At which biaxial strain in its plane does the maximum zone-centre phonon frequency without LO shift of PtTe2 (single layer) attain 169.34 cm⁻¹, within a tolerance of 0.50 cm⁻¹? This question is addressed by optB88-vdW calculations in CP2K 2026.2. The available runs are restricted to settings of 0, +1, +2 and +4 %.

A first calculation is made at 0 %, giving 173.64 cm⁻¹.

A result that is too high at the outermost setting leaves only one direction open. The subsequent run therefore used +2 %, for which the value was 169.24 cm⁻¹.

With this result inside the tolerance, the search is complete after two runs in total.

The interpolated setting for exactly 169.34 cm⁻¹ is approximately +1.95 %.